## Finding the share of Pb replaced by Zn that gives PbSe (rock salt) a chosen mean nearest-neighbour distance

We want to find the share of Pb replaced by Zn at which the mean nearest-neighbour distance of PbSe (rock salt) comes to 3.00 Å, to within 0.02 Å, and use r2SCAN calculations in VASP for this purpose. The calculations can only be run at the following settings: 0, 25, 50, 75 and 100 %.

A first calculation at 0 % yields 3.09 Å. Since the first run, made at the end of the range, gave a value that was too high, every setting that could lower it lies on the same side. We take 25 % next and find 3.01 Å. This meets the target. The setting sought is 25 %, with 3.01 Å, found after two runs.